## Pressure and the volume per atom of TlCu2Te2 (I4/mmm)

We look for the pressure that brings the volume per atom of TlCu2Te2 (I4/mmm) to 23.52 Å³ (tolerance 0.10 Å³), calculating with PBE in VASP 6.6.1. Settings available for runs: 0, 1, 2 and 3 GPa. Intermediate values are not covered.

The first run, at 0 GPa, gives 25.50 Å³. The current result is too high, and pressure lowers the volume per atom. The search therefore moves to 2 GPa and obtains 24.13 Å³. A straight line through the two latest runs hits the target near 2.9 GPa, so the next run is at 3 GPa. It gives 23.59 Å³. This matches the target of 23.52 Å³ within tolerance. The search stops after three runs.

The following table gives every run from this page in the order it was made.

```
pressure (GPa),volume per atom (Å³)
0,25.50
2,24.13
3,23.59
```